Screening crystals that contain vanadium for density of states near the Fermi level

Among 14 crystals that contain vanadium, one with a density of states near the Fermi level of 0.222 states/eV per atom within 0.010 states/eV per atom is sought. Candidates are calculated one after another using HSE06 in the unnamed code. From earlier calculations, the candidates have the following values of volume per atom.

```
candidate          volume per atom (Å³)
VW2 (I4/mmm)                       14.8
V2Al (I4/mmm)                      13.9
TaV2N3 (R32)                        9.2
V2In (I4/mmm)                      15.7
HfNbV2N4 (P4/mmm)                  10.3
V2Ga (I4/mmm)                      13.6
HfTi2VN4 (Pmm2)                     9.7
VGe (P2_13)                        14.0
VMo2N3 (R32)                        9.3
VRe (CsCl type)                    13.6
VCo (CsCl type)                    12.3
VMo2 (I4/mmm)                      14.5
VW3CN3 (P3m1)                       9.7
Ti3VC4 (I4/mmm)                     9.6
```

For crystals that contain vanadium, previous results show a higher density of states near the Fermi level in most cases where the volume per atom is larger. This relation directs the search.

VRe is taken first and gives 0.312 states/eV per atom. This is too high, so a crystal with a smaller volume per atom is taken next: VCo, whose volume per atom is 12.3 Å³. It gives 0.231 states/eV per atom. VCo meets the target with 0.231 states/eV per atom, after two runs.